The question here is the pressure at which V2Zn2O7 (C2/m) attains a band gap of 2.002 eV, within 0.020 eV, and it is answered by calculations with PBE in CP2K 2026.2. Runs could be performed at 0, 1.5, 3 and 6 GPa and at no other settings.

To begin with, a run at 0 GPa gives 2.254 eV. With the first run placed at the extreme end of the range and its result too high, the search could only move in one direction. 1.5 GPa was therefore tried next, giving 2.117 eV. The last two runs, joined by a straight line, point to about 2.8 GPa. The closest available setting, 3 GPa, gives 2.013 eV. The result falls within the tolerance, which concluded the search.